**Strain along [010] under uniaxial stress and the density of PbO (Pbcm)**

At which strain along [010] under uniaxial stress does the density of PbO (Pbcm) reach 9.47 g/cm³, within 0.01 g/cm³? rev-vdW-DF2 calculations in VASP 6.6.1 are used to find out. Runs are available only at -1, 0, +1 and +2 %.

We begin at 0 % and obtain 9.43 g/cm³. The current value is too low, and stretching a crystal usually lowers its density. This points to -1 % as the next setting. It gives 9.49 g/cm³. The target of 9.47 g/cm³ lies between the results for the neighbouring settings -1 % and 0 %, but neither is within the tolerance. The closest is -1 %, with 9.49 g/cm³. A straight line between the two results reaches the target at about -0.7 %.